**Candidates from crystals that contain phosphorus with a prescribed shear modulus**

This section describes a search among 8 crystals that contain phosphorus for a shear modulus of 57.1 GPa (tolerance 1.0 GPa). Candidates were calculated sequentially with PET-OMat-S in UPET.

For reference, the values of volume per atom obtained in earlier calculations are summarised below for all candidates.

```json
[
  {"candidate": "YP (rock salt)", "volume per atom (Å³)": 22.81},
  {"candidate": "In2SbP (C222)", "volume per atom (Å³)": 24.73},
  {"candidate": "CoAsP (P2_1)", "volume per atom (Å³)": 14.42},
  {"candidate": "Ga2B2SbP3 (Fmm2)", "volume per atom (Å³)": 17.52},
  {"candidate": "In2TlP3 (I-4m2)", "volume per atom (Å³)": 27.13},
  {"candidate": "Al3SbPN (P3m1)", "volume per atom (Å³)": 19.40},
  {"candidate": "Ga7Sb3P4 (R3m)", "volume per atom (Å³)": 24.63},
  {"candidate": "AlGa3Sb3P (R3m)", "volume per atom (Å³)": 27.59}
]
```

Earlier results for crystals that contain phosphorus show that those with a larger volume per atom mostly have a lower shear modulus, and this trend was used to guide the choice of candidates.

For In2SbP, taken first, the result is 22.3 GPa.

Being below the target, this result points to a smaller volume per atom. Ga2B2SbP3, with 17.52 Å³, was therefore calculated next and gives 57.5 GPa.

This crystal meets the requirement, and no further candidates were examined.